The density of B2TeS2 (I4_1md) as a function of pressure

This section determines the pressure at which the density of B2TeS2 (I4_1md) reaches 4.451 g/cm³, within 0.020 g/cm³. The answer is obtained from PBEsol calculations in GPAW. The available runs are restricted to the settings 0, 1.5, 3 and 4.5 GPa.

The first run, at 3 GPa, gives 4.497 g/cm³. The last value was too high. Because pressure raises the density, the search continued at 0 GPa, where the value is 4.329 g/cm³. Drawing a straight line through the two most recent results gives about 2.2 GPa for the target. The run at 1.5 GPa, the nearest available setting, gives 4.415 g/cm³. The results for 1.5 GPa and 3 GPa enclose the target of 4.451 g/cm³, but both miss it by more than the tolerance, and no other setting lies between them. The best available result is 4.415 g/cm³, for 1.5 GPa. A linear estimate puts the target at about 2.2 GPa.